### Sr2HfSnO6 (P4/mmm): pressure required for a target mean nearest-neighbour distance

We seek the pressure at which the mean nearest-neighbour distance of Sr2HfSnO6 (P4/mmm) reaches 2.220 Å within 0.001 Å, using calculations with CHGNet 0.3.0 in the chgnet package. The accessible settings are limited to 0, 1.5, 3 and 4.5 GPa.

The calculation at 0 GPa comes first and gives 2.227 Å. As pressure usually brings the atoms closer together and the result so far is too high, the search moves to 3 GPa, giving 2.213 Å. A straight line through the last two runs reaches the target at about 1.5 GPa. The nearest available setting, 1.5 GPa, gives 2.220 Å. The target of 2.220 Å is thus met within tolerance, after three runs.